## Selection from crystals of space group I4_1/amd by formation energy

The formation energy is to be calculated, candidate by candidate, for 12 crystals of space group I4_1/amd until one matches -2.15 eV/atom within 0.08 eV/atom. All runs use PBE+U in VASP. Each candidate's mean atomic mass, known in advance, is given in the table.

| candidate | mean atomic mass (u) |
|---|---|
| Zn2Co2OF6 | 34.4 |
| GdMnSi2 | 67.1 |
| MgMnO2 | 27.8 |
| GaCo2O4 | 35.9 |
| GdMgGe2 | 81.7 |
| Gd2Ru2O7 | 57.1 |
| Ni2SbO5 | 39.9 |
| SmVO4 | 44.2 |
| Gd2Hg2Pt4As3 | 156.4 |
| Ni2Tc2O7 | 38.5 |
| Mn2Tc2O7 | 37.8 |
| EuZn3Ru8 | 96.4 |

Earlier results for crystals of space group I4_1/amd show that a higher mean atomic mass mostly goes with a higher formation energy, which guides the choice of candidates. The search begins with Gd2Hg2Pt4As3. Its calculated formation energy is -0.56 eV/atom. To lower the result, the search moves to a lower mean atomic mass with EuZn3Ru8 (96.4 u), which gives 0.10 eV/atom. The result for EuZn3Ru8 moved away from the target, against the rule of thumb, so mean atomic mass does not account for everything. Since the value lies above the target, we choose MgMnO2, a crystal with a lower mean atomic mass (27.8 u). It returns -2.51 eV/atom. Drawing a straight line through the last two results suggests a mean atomic mass near 37.3 u. The nearest remaining candidate is Mn2Tc2O7 (37.8 u), giving -1.92 eV/atom. Linear estimation gives a mean atomic mass of about 33.9 u for the target. Among the candidates left, Zn2Co2OF6 lies nearest at 34.4 u, and its result is -2.17 eV/atom. After five runs, this crystal is identified as the one sought.